Searching crystals that contain silicon for a chosen minimum direct gap

The goal was to find, among 13 crystals that contain silicon, a crystal with a minimum direct gap of 6.061 eV, give or take 0.200 eV. Candidates were calculated one by one with r2SCAN+D3(BJ) in the unnamed code. The table below shows the mean nearest-neighbour distance for every candidate, taken from earlier calculations.

| candidate | structure | mean nearest-neighbour distance (Å) |
|---|---|---|
| Na2La2Si3O10 | I4/mmm | 1.885 |
| Sc2Si2O7 | P2_1/m | 1.689 |
| SiC | zinc blende | 1.880 |
| Si4GeC5 | R3m | 1.888 |
| Zn2SiGeP4 | I-4 | 2.283 |
| ZrSiC2 | P6_3mc | 1.967 |
| ZrSiO4 | I4_1/amd | 1.706 |
| Y2Si2O7 | P2_1/m | 1.722 |
| Zn2SiSnO6 | R3 | 1.865 |
| MgSi2GeO7 | C2 | 1.675 |
| ZnSiN2 | P3m1 | 1.770 |
| SiO2 | P6_322 | 1.605 |
| SiBiTe3 | R-3 | 2.606 |

Among crystals that contain silicon, a larger mean nearest-neighbour distance had mostly gone together with a smaller minimum direct gap in earlier results. The search made use of this.

The search began with MgSi2GeO7, which gave 5.224 eV. That was too low, so the next candidate had a smaller mean nearest-neighbour distance: SiO2, with 1.605 Å. It gave 6.255 eV. This was the crystal in question, since its value lay within the tolerance of the target.